The task is to find the pressure at which ZrHfTaN3 (P3m1) has a mean nearest-neighbour distance of 2.2145 Å. A deviation of 0.0020 Å is allowed. Each run is a calculation with PET-MAD-S 1.6, done in UPET. A calculation is possible at 0, 5, 10 and 20 GPa, but at no other setting.

The first run is at 20 GPa. It gives 2.1803 Å. The value so far is too low. We know that pressure usually brings the atoms closer together. So the next setting is 10 GPa, on the side this points to. It gives 2.2026 Å. By a linear estimate, the target is reached at about 4.7 GPa. We take 5 GPa, the nearest setting. The run gives 2.2152 Å. That is within the tolerance, and no further run is needed.